We want to find the strain along [0001] under uniaxial stress at which the volume per atom of Co6Cu5Ru3 (P3m1) reaches 11.54 Å³, within 0.01 Å³. To answer this, we run calculations with PBEsol in VASP. The calculations are possible at -1, -0.5, 0, +0.5 and +1 % and at no other setting.

We start at 0 % and obtain 11.51 Å³. So far the result is too low. We know that stretching a crystal usually gives it more volume. This points to +1 %, which yields 11.57 Å³. From a linear estimate based on the last two runs, we expect the target near +0.50 %. We run at +0.5 %, the closest available setting, and obtain 11.54 Å³. Since the value is within the tolerance, the search ends.